A search through crystals of space group Pmm2 that contain iodine for a specific lattice parameter a

To find which of 8 crystals of space group Pmm2 that contain iodine has a lattice parameter a of 4.66 Å within 0.01 Å, I calculated the lattice parameter a for one candidate at a time with PBE+D3(BJ) in CP2K. The mean atomic mass is already known for every candidate, as listed below.

| candidate | mean atomic mass (u) |
|---|---|
| CaZnAsI | 76.8 |
| AgAuICl | 116.8 |
| CuAuICl | 105.7 |
| SrPbAsI | 124.2 |
| SrZnAsI | 88.7 |
| BaZnAsI | 101.1 |
| SrPbPI | 113.2 |
| SrCaPI | 71.4 |

What helps in picking candidates is that, for crystals of space group Pmm2 that contain iodine, earlier results mostly pair a higher mean atomic mass with a smaller lattice parameter a.

1. For CaZnAsI, the first one tried, the lattice parameter a is 4.31 Å.
2. The result is below the target, so I moved to a crystal with a lower mean atomic mass, namely SrCaPI (71.4 u). That gives 4.66 Å.

So this crystal is the one, found after two runs.